Which of 14 crystals of space group Cmmm that contain platinum has a density of 15.184 g/cm³, within 0.500 g/cm³? To find out, we calculate the density with PBEsol in VASP, one candidate at a time. We do not need to calculate the mean atomic mass, because it is already known for all candidates, and the table lists it.

| candidate | mean atomic mass (u) |
|---|---|
| TiPt2 | 146.0 |
| PtIr7 | 192.6 |
| MnNi2Pd2Pt3 | 121.3 |
| SrPt3O6 | 76.9 |
| PtWO4 | 73.8 |
| Ba2Pd5Pt5 | 148.5 |
| MnNi5Pt2 | 92.3 |
| YbPd3Pt2 | 147.1 |
| TiNi2PtSi8 | 48.8 |
| CrPt5 | 171.2 |
| PtPb3S4 | 118.1 |
| LaZnPt4 | 164.1 |
| Ni2PtRu3 | 102.6 |
| Al4CuPt | 61.1 |

Among crystals of space group Cmmm that contain platinum, earlier results show that the density is mostly higher when the mean atomic mass is higher. This guided which candidate we tried. The first candidate is MnNi5Pt2, and its density comes out as 12.877 g/cm³. That lies below the target, so we move to PtPb3S4, which has a higher mean atomic mass of 118.1 u. The calculation gives 8.253 g/cm³. The result for PtPb3S4 does not fit the rule of thumb, since it lies further from the target than before. More than the mean atomic mass must play a part, so we keep searching. We need to bring the value up, so the next crystal should have a higher mean atomic mass. We pick PtIr7 (192.6 u) and get 22.532 g/cm³. The last two results define a straight line, which meets the target at a mean atomic mass of about 154.3 u. Of the remaining candidates, Ba2Pd5Pt5 with 148.5 u is nearest to this, and it gives 13.154 g/cm³. Drawing a straight line through the last two results, we expect the target near a mean atomic mass of 158.0 u. The closest remaining candidate is LaZnPt4 (164.1 u), which yields 15.226 g/cm³. This is the crystal we were looking for, so the search ends here after five runs.